Search across 15 crystals of three elements. Target longitudinal speed of sound: 6.6 km/s ± 0.2 km/s. Each candidate is run with optB88-vdW in CP2K 2026.2.

Candidates with their known mean atomic mass:

<table>
<tr><th>candidate</th><th>structure</th><th>mean atomic mass (u)</th></tr>
<tr><td>Cs2HfI6</td><td>Fm-3m</td><td>134</td></tr>
<tr><td>ZrSiTe</td><td>P4/nmm</td><td>82</td></tr>
<tr><td>SrSnO3</td><td>cubic perovskite</td><td>51</td></tr>
<tr><td>Ti3AuC</td><td>Pm-3m</td><td>71</td></tr>
<tr><td>CaSnO3</td><td>cubic perovskite</td><td>41</td></tr>
<tr><td>SrTiO3</td><td>cubic perovskite</td><td>37</td></tr>
<tr><td>LaSc3As4</td><td>Pm-3m</td><td>72</td></tr>
<tr><td>CsLaTe2</td><td>R-3m</td><td>132</td></tr>
<tr><td>MgSnO3</td><td>cubic perovskite</td><td>38</td></tr>
<tr><td>InCuTe2</td><td>I-42d</td><td>108</td></tr>
<tr><td>HgPbTe2</td><td>R-3m</td><td>166</td></tr>
<tr><td>GaAlSb2</td><td>P-4m2</td><td>85</td></tr>
<tr><td>Na2ClF</td><td>P4/mmm</td><td>25</td></tr>
<tr><td>BaSnO3</td><td>cubic perovskite</td><td>61</td></tr>
<tr><td>Cd4Te3S</td><td>Pm-3m</td><td>108</td></tr>
</table>

Among crystals of three elements, earlier results link a higher mean atomic mass to a lower longitudinal speed of sound in most cases. The search uses this to pick the next candidate.

1. Starting with BaSnO3, the longitudinal speed of sound comes out as 5.9 km/s.
2. This lies below the target. A crystal with a lower mean atomic mass is tried next: CaSnO3, at 41 u. The result is 7.1 km/s.
3. The last two points, joined by a straight line, reach the target at mean atomic mass ≈ 49 u. Next SrSnO3 (51 u): 6.5 km/s.

This crystal is the one the search was looking for.